The aim is to find the biaxial strain in the (0001) plane at which TaSe2 (R-3m) has a Fermi velocity of 4.80 ×10⁵ m/s, within 0.04 ×10⁵ m/s. The runs were made with optB88-vdW in VASP 6.6.1. Before these calculations, the structures were relaxed with r2SCAN+D3(BJ). Only the settings -1.6, -0.8, 0, +0.8 and +1.6 % are available for runs.

Starting at 0 %, the calculation gives 4.73 ×10⁵ m/s. This lies below the target. To see which way the value moves, a second run is made at +0.8 %, which gives 4.54 ×10⁵ m/s. That step was in the wrong direction. The next run is at −0.8 %, on the opposite side, and yields 4.92 ×10⁵ m/s. Neither of the adjacent settings −0.8 % and 0 % gives a result within the tolerance, although the target of 4.80 ×10⁵ m/s lies between them. The nearer one is 0 %, with 4.73 ×10⁵ m/s. If the result varied linearly between them, the target would be reached at about −0.29 %.